**Screening crystals that contain lithium for a target shear modulus**

The search covers 14 crystals that contain lithium for a shear modulus of 9 GPa, within 2 GPa. Each candidate is run separately with PET-MAD-S 1.6 in UPET 0.3.1.

The mean nearest-neighbour distance of every candidate is known from earlier calculations and listed below.

```
candidate,mean nearest-neighbour distance (Å)
Li2Ga4PtRh (R-3m),2.60
Li2TaNbN2Cl2 (P-6m2),2.27
LiBiPCl (Pmn2_1),2.55
LiCuBrF (R3m),2.14
Li2La (P6/mmm),3.13
Li2LaYCu4P4 (P-3m1),2.49
Li2Pd2PtSN8 (C2/m),1.88
LiNbP2 (R-3m),2.56
Li5GaTeN2 (P4/mmm),2.11
Li4PbSe2I2 (P4/mmm),2.69
Li2AlRh (F-43m),2.58
BaLi4La (F-43m),3.32
Li2PdPt2SN8 (C2/m),1.89
Na4LiH5 (I4/mmm),2.23
```

Since a larger mean nearest-neighbour distance has mostly meant a lower shear modulus for crystals that contain lithium in earlier results, the next candidate is picked by its mean nearest-neighbour distance.

First up is Li2PdPt2SN8, at 59 GPa. The result is too high. Next comes Li2La, whose mean nearest-neighbour distance is larger (3.13 Å). It gives 10 GPa. The result meets the target of 9 GPa, which ends the search with this crystal.